### Tuning the density of TiNb2Co8Mo (P-4m2) by biaxial strain in the (100) plane

We searched for the biaxial strain in the (100) plane that brought the density of TiNb2Co8Mo (P-4m2) to 9.073 g/cm³, to within 0.020 g/cm³, using PET-OMat-S calculations in UPET. Only a fixed set of settings was available for the simulations: -2, -1, 0, +1 and +2 %.

Starting at 0 %, the calculation returned 8.958 g/cm³. The value so far was too low. Since stretching a crystal usually lowers its density, the next run used -2 %, which gave 9.194 g/cm³. The last two runs, joined by a straight line, pointed to roughly -1.0 %. At -1 %, the closest setting on offer, the result was 9.075 g/cm³. With that, the target of 9.073 g/cm³ was met, and the search stopped.

The table that follows records all the runs in the order they took place.

```
strain (%)	density (g/cm³)
0	8.958
-2	9.194
-1	9.075
```